Search over pressure for a set volume per atom in Ca3BiN (Pm-3m)

For Ca3BiN (Pm-3m), the question is which pressure gives a volume per atom of 23.268 Å³, to within 0.040 Å³. It is answered with PBEsol calculations in CP2K. Only the following settings can be calculated: 0, 0.5, 1 and 2 GPa.

First run: 22.883 Å³ at 1 GPa. With the result too low and given that pressure lowers the volume per atom, the search moves to 0 GPa: 23.270 Å³. The result is close enough to the target, and no further runs are needed.